MgCdGeSnO6 (R3): setting the mean nearest-neighbour distance by biaxial strain in the (0001) plane

Goal of this search: a mean nearest-neighbour distance of 2.0008 Å for MgCdGeSnO6 (R3), with a tolerance of 0.0030 Å. The setting varied is biaxial strain in the (0001) plane. Calculations use r2SCAN in VASP. Each run must use one of the listed settings. These are -3, -1.5, 0, +1.5 and +3 %.

Run one is at 0 %. It yields 1.9689 Å. Here the result is too low. It is known that stretching a crystal usually moves its atoms apart. Following this, we try +1.5 %. It yields 1.9837 Å. By a straight line through the last two points, the target lies at about +3.2 %. The run at +3 %, the nearest setting, gives 1.9992 Å. It meets the tolerance. In total the search took three runs.